Here 14 crystals that contain indium are screened for a minimum direct gap of 2.405 eV, within 0.200 eV. The minimum direct gap of each candidate is computed separately with PBEsol in GPAW 26.7.0. The candidates are listed below together with their volume per atom. Each value is taken from earlier calculations.

| candidate | structure | volume per atom (Å³) |
|---|---|---|
| InAlN2 | P4/mmm | 10.704 |
| InB5As6 | Cm | 15.593 |
| ZnAlInTe2S2 | C2 | 26.731 |
| MgIn2S4 | spinel | 22.169 |
| Sc3AlIn2N6 | C2/m | 11.149 |
| CaIn2Se4 | I-4 | 27.865 |
| AlGaInAs3 | P3m1 | 24.616 |
| Sr2TaInO6 | Fm-3m | 13.593 |
| YScInN3 | P3m1 | 12.598 |
| Sr2NbInO6 | Fm-3m | 13.510 |
| AlIn3P4 | P3m1 | 24.056 |
| GaInAsP | R3m | 24.193 |
| Al2InAs3 | P3m1 | 24.570 |
| K2NaInF6 | Fm-3m | 15.760 |

Within crystals that contain indium, earlier results show a trend. Those whose volume per atom is larger mostly have a minimum direct gap that is smaller. This trend guides which candidate is taken next.

The search starts with CaIn2Se4, which gives 1.708 eV. Since the result is too low, AlGaInAs3 is chosen next for its smaller volume per atom of 24.616 Å³. It yields 0.190 eV. The result for AlGaInAs3 moved away from the target, against the rule of thumb. The volume per atom is therefore not all that counts. A result that is too low calls for a smaller volume per atom. The candidate InB5As6 has 15.593 Å³. It yields 0.951 eV. Being below the target, this calls for a candidate with a smaller volume per atom. InAlN2, at 10.704 Å³, gives 2.439 eV. This crystal is therefore the one that was sought.